This search looks among 12 crystals that contain tin for a minimum direct gap of 1.474 eV within 0.100 eV. Candidates are taken one by one, and each is calculated with HSE06@PBE in GPAW. Before these calculations, all structures were relaxed with a different method, rev-vdW-DF2. We already have the mean atomic mass for each crystal, as follows.

<table>
<tr><th>candidate</th><th>structure</th><th>mean atomic mass (u)</th></tr>
<tr><td>SnIBr</td><td>P3m1</td><td>108.50</td></tr>
<tr><td>MgSnO2</td><td>P2_1/m</td><td>43.75</td></tr>
<tr><td>GeSn3O4</td><td>P2_1</td><td>61.59</td></tr>
<tr><td>ZnSnO2</td><td>Pmm2</td><td>54.02</td></tr>
<tr><td>GeSnF4</td><td>P4/nmm</td><td>44.56</td></tr>
<tr><td>Ge7SnSe6S2</td><td>Pm</td><td>72.82</td></tr>
<tr><td>ZnGe2SnO4</td><td>Cm</td><td>49.17</td></tr>
<tr><td>SnPbSeS</td><td>P3m1</td><td>109.24</td></tr>
<tr><td>SiSnTe2F2</td><td>Pmn2_1</td><td>73.33</td></tr>
<tr><td>SnSe</td><td>Cmcm</td><td>98.84</td></tr>
<tr><td>ZnSn3O4</td><td>Cm</td><td>60.69</td></tr>
<tr><td>Sn2TeSe</td><td>C2/m</td><td>111.00</td></tr>
</table>

Among crystals that contain tin, a higher mean atomic mass has mostly gone with a smaller minimum direct gap in earlier results. This guides which candidate to try next.

1. The first candidate is SiSnTe2F2, and its minimum direct gap comes out as 1.095 eV.
2. The result is too low. Going to a lower mean atomic mass leads us to GeSn3O4 (mean atomic mass 61.59 u), with a result of 2.222 eV.
3. From a straight line through the two most recent results, the target corresponds to a mean atomic mass of about 69.38 u. The closest remaining crystal is Ge7SnSe6S2 (72.82 u), with a result of 1.343 eV.

After three runs, we stop the search without having found the crystal we were looking for. The rule we followed, together with the values obtained so far, places the wanted mean atomic mass between 61.59 u and 72.82 u. No candidate left on the list lies in that interval. The nearest value we obtained was 1.343 eV, for Ge7SnSe6S2.